We want the in-plane stress of SiSe2 (Ibam) to be 0.444 GPa, give or take 0.100 GPa. The setting we change is the biaxial strain in the (100) plane. Each run is an LDA calculation in CP2K 2026.2. Only a fixed set of settings can be run: -1.5, -0.75, +0.75 and +1.5 %.

At +1.5 %, the first run gives 0.928 GPa.

The last value was too high. Since more stretching needs more tensile stress, the right move is toward −0.75 %. The result there is −0.498 GPa.

Using a straight line through the last two runs, we expect the target near +0.74 %. The closest setting is +0.75 %, and it gives 0.474 GPa.

Target met: +0.75 % gives 0.474 GPa. In total we made three runs.